Setting the formation energy of AlGa3In2N6 (Cm) by share of Ga replaced by Sc

This section determines the share of Ga replaced by Sc at which AlGa3In2N6 (Cm) has a formation energy of −0.9128 eV/atom, within 0.0400 eV/atom, using SevenNet-l3i5 in SevenNet 0.13.0. Only the following settings are available for the runs: 0, 33.3, 66.7 and 100 %.

A first run at 33.3 % results in −0.6140 eV/atom.
One run leaves the direction open, and the value is too high. The second run, at 100 %, gives −1.0225 eV/atom.
Drawing a straight line through the last two results puts the target near 82 %, so the next run is at 66.7 %. It gives −0.8242 eV/atom.
Although −0.9128 eV/atom lies between the results for 66.7 % and 100 %, two neighbouring settings, neither is within the tolerance, and the search stops without a match. The nearer is 66.7 %, giving −0.8242 eV/atom. Linear interpolation between them reaches the target at about 82 %.